## Solving for pressure at a prescribed mean nearest-neighbour distance of ZrHf3 (Pmm2)

Question: at which pressure does the mean nearest-neighbour distance of ZrHf3 (Pmm2) reach 3.0957 Å, within 0.0009 Å? Answered by calculations with PBEsol in Quantum ESPRESSO. Given: calculations can be carried out at 0, 0.5, 1 and 2 GPa and at no intermediate or further setting.

At 0 GPa, the first run gives 3.1045 Å.

It is known that pressure usually brings the atoms closer together. With the value too high, the search moves to 1 GPa, which gives 3.0954 Å. That meets the target of 3.0957 Å within the tolerance, so no further run is needed.